Goal: a mean nearest-neighbour distance of 2.775 Å, within 0.030 Å, among 12 crystals that contain selenium. Candidates are run singly with AM05 in VASP.

Each candidate's mean atomic mass is known in advance:

| candidate | structure | mean atomic mass (u) |
|---|---|---|
| GaInSe2 | Pmn2_1 | 85.6 |
| Ga3CuP2Se2 | P-4m2 | 61.6 |
| Sc2Se3 | Pnma | 65.4 |
| InPbSe2 | P4/mmm | 120.0 |
| Sn2Sb2Se5 | Cm | 97.3 |
| GeSb2Te2Se2 | I-4m2 | 104.2 |
| HfSn3Se2S6 | Cm | 73.7 |
| Cd5Se2S3 | I-4m2 | 81.6 |
| SnPbSe2 | R-3m | 121.0 |
| SrMgSe2 | P4/mmm | 67.5 |
| Zn2SeS | P3m1 | 60.4 |
| TiSn3Se2S6 | Cm | 62.9 |

In earlier results for crystals that contain selenium, the mean atomic mass and the mean nearest-neighbour distance mostly rise together. A candidate with a higher mean atomic mass is therefore expected to have a larger mean nearest-neighbour distance.

Starting with HfSn3Se2S6, the calculated mean nearest-neighbour distance is 2.568 Å. The result is below target. Next is Sn2Sb2Se5, with a higher mean atomic mass of 97.3 u, giving 2.758 Å. The target is met within the tolerance, and this crystal ends the search.